The pressure at which the density of MnGa (P4/mmm) reaches 7.615 g/cm³, within 0.030 g/cm³, is determined from calculations with r2SCAN in VASP. Runs can be carried out at 0, 3, 6 and 9 GPa and at no other settings.

The search is started at 9 GPa, which yields 8.169 g/cm³. Because pressure raises the density, and the current value is too high, the search was moved to 3 GPa. There, 7.831 g/cm³ was obtained. The straight line through the two latest values crosses the target at roughly -0.8 GPa. Accordingly, 0 GPa is chosen as the nearest available setting, and 7.620 g/cm³ is obtained. The result therefore agrees with the target of 7.615 g/cm³ within the tolerance, so no further runs were made. In total, three runs were required.